**Selecting from crystals of two elements by volume per atom**

Which of the 12 crystals of two elements has a volume per atom of 14.538 Å³, within 0.700 Å³? We calculate the volume per atom of one candidate after another with vdW-DF-cx in SIESTA. For each candidate, the mean atomic mass is known in advance, as the following table shows.

\begin{tabular}{lrr}
\hline
candidate & structure & mean atomic mass (u) \\
\hline
Al3Ni & R-3m & 34.91 \\
SiSn3 & I-42d & 96.05 \\
Sn3S2 & P2\_1/m & 84.05 \\
RuSi & P2\_13 & 64.58 \\
SiC & P3m1 & 20.05 \\
BaS & P6\_3/mmc & 84.70 \\
CF4 & C2/c & 17.60 \\
CdTe & rock salt & 120.00 \\
TaP & P-62m & 105.96 \\
PtGe & zinc blende & 133.86 \\
CdSb & Pbca & 117.09 \\
NiCl2 & R-3m & 43.20 \\
\hline
\end{tabular}

Within crystals of two elements, those with a higher mean atomic mass have in earlier results mostly shown a larger volume per atom, so the mean atomic mass serves as a guide when choosing among the candidates.

The search starts with CF4, for which the result is 12.704 Å³.

The value is too low. A higher mean atomic mass should help, so we take SiC, whose mean atomic mass is 20.05 u, and obtain 10.710 Å³.

This goes against the rule of thumb, since SiC lands further from the target. Other things than the mean atomic mass matter too, and the search carries on. Since the result is below the target, we turn to a crystal with a higher mean atomic mass, namely Al3Ni (34.91 u). It gives 14.460 Å³.

The search is thus finished after three runs, since this crystal is the one we set out to find.